## Finding the pressure that gives Cu2O (Pn-3m) a chosen effective hole mass

Here we look for the pressure at which the effective hole mass of Cu2O (Pn-3m) equals 0.40 mₑ, within 0.01 mₑ, based on r2SCAN calculations in VASP. Runs are available only at the following settings: 0, 4, 8 and 16 GPa.

At 0 GPa, the starting point, the result is 0.44 mₑ. Since the first value, taken at one end of the available settings, was too high, the remaining candidates all lie on a single side. Next comes 8 GPa, and it gives 0.36 mₑ. A linear estimate based on the last two runs suggests 4.0 GPa. Since 4 GPa is the nearest setting available, that is where the next run goes. It gives 0.40 mₑ. The run at 4 GPa, with 0.40 mₑ, meets the target. The search needed three runs.